This search concerned the biaxial strain in the (001) plane needed for HfVO4 (Cmmm) to reach a volume per atom of 11.9 Å³, within 0.1 Å³. The volume per atom was calculated with CHGNet 0.3.0, using the chgnet package. Runs could be performed only at -3, -1.5, 0, +1.5 and +3 %.

At 0 %, the first run gave 11.5 Å³. The result up to this point had been too low. As stretching a crystal usually gives it more volume, +1.5 % lay on the side that should correct this, and it gave 11.7 Å³. A straight line through the last two runs reached the target at about +3.0 %. The nearest available setting was +3 %, which gave 11.9 Å³. The search was therefore finished, having reached 11.9 Å³ within the tolerance.